# A worked example: setting the density of ScAl2GaO6 (P-3m1) through the strain along [0001] under uniaxial stress

In this example we ask at which strain along [0001] under uniaxial stress the density of ScAl2GaO6 (P-3m1) reaches 4.22 g/cm³, within 0.01 g/cm³. We answer the question with calculations using PET-OMat-S in UPET 0.3.1. It should be kept in mind that runs are possible at -3, -1.5, 0, +1.5 and +3 % and at no other settings.

Our starting point is 0 %, which gives 4.28 g/cm³. The value so far is too high. We know that stretching a crystal usually lowers its density, so the next setting to try is +1.5 %. It gives 4.25 g/cm³.

If we draw a straight line through the last two runs, it meets the target at roughly +3.0 %. We therefore take the nearest available setting, +3 %, and obtain 4.22 g/cm³. With this result the target is met within the tolerance. In total the search required three runs.